In this example we had 13 crystals of space group I4/mmm and wanted to find one with a maximum zone-centre phonon frequency without LO shift of 75 cm⁻¹, within 10 cm⁻¹. We calculated the maximum zone-centre phonon frequency without LO shift with PBE in the unnamed plane-wave code, one candidate at a time. For each candidate, the volume per atom was available from earlier calculations, and we gathered these values into the table below.

```
candidate	volume per atom (Å³)
Al2Os	14.1
Ti2Cd	18.5
Pd2Pt	15.4
Cs2RbBr3	48.2
FeNi2	11.2
ZrAg2	19.2
PtRu2	14.4
Cs2RbCl3	42.2
Zr2Cd	22.4
YIn2BN4	12.7
Ag3Pd	17.1
Fe4Co3Ni	11.5
Al6CuPt2	17.1
```

Our choice was guided by earlier results for crystals of space group I4/mmm. In those, a larger volume per atom had mostly come with a lower maximum zone-centre phonon frequency without LO shift.

The search started with FeNi2. The calculation gave 280 cm⁻¹.

Too high. We moved to a crystal with a larger volume per atom and chose Zr2Cd, at 22.4 Å³. Its result was 176 cm⁻¹.

The result was above the target. We therefore picked Cs2RbCl3, with a larger volume per atom of 42.2 Å³, and got 125 cm⁻¹.

This was too high, so next we chose a crystal with a larger volume per atom: Cs2RbBr3, whose volume per atom is 48.2 Å³. It gave 81 cm⁻¹.

This was the crystal we had been looking for, so the search stopped here.